### Tuning the mean nearest-neighbour distance of CoIr (R-3m) through the biaxial strain in the (11-20) plane

Calculations with SevenNet-l3i5 in SevenNet locate the biaxial strain in the (11-20) plane at which the mean nearest-neighbour distance of CoIr (R-3m) comes to 2.527 Å, accepting a deviation of 0.003 Å. We compute this quantity only at -2.4, -1.6, -0.8 and 0 %.

The first run, at -1.6 %, gives 2.547 Å. The value so far is too high. Since stretching a crystal usually moves its atoms apart, the next run uses -2.4 %, which gives 2.526 Å.

This run satisfies the tolerance and completes the search. Interpolating between the runs places a value of exactly 2.527 Å at about -2.362 %.